Task: find the biaxial strain in its plane that brings the minimum direct gap of ZrHf2S6 (single layer) to 1.23 eV. The result may deviate by 0.01 eV. We compute with PBEsol in GPAW 26.7.0. Only the following settings can be computed: -0.75, 0, +0.75 and +1.5 %.

The first run is at 0 %. It gives 1.15 eV. The result falls short of the target. We need a second point to see the trend. At +0.75 %, the value is 1.23 eV. This is close enough. The search is complete after two runs.